Here I looked for the strain along [010] under uniaxial stress that gives BiSbTe3 (P2/m) a minimum direct gap of 0.179 eV, allowing a deviation of 0.007 eV. All runs used r2SCAN+rVV10 in VASP 6.6.1. Before these calculations, the structures were relaxed with PBE+D3(BJ), which is a different method from the one used for the values here. Keep in mind that we can only run the calculations at 0, +1, +2 and +3 %, so the answer has to be one of those settings.

The first run, at +2 %, gives 0.242 eV. Too high so far. To see which way the value moves, a second run was made at +1 %, with the result 0.291 eV. Drawing a straight line through the last two results puts the target at roughly +3.3 %. The closest setting I could use is +3 %, and it gives 0.182 eV. This result is within the tolerance, which ends the search.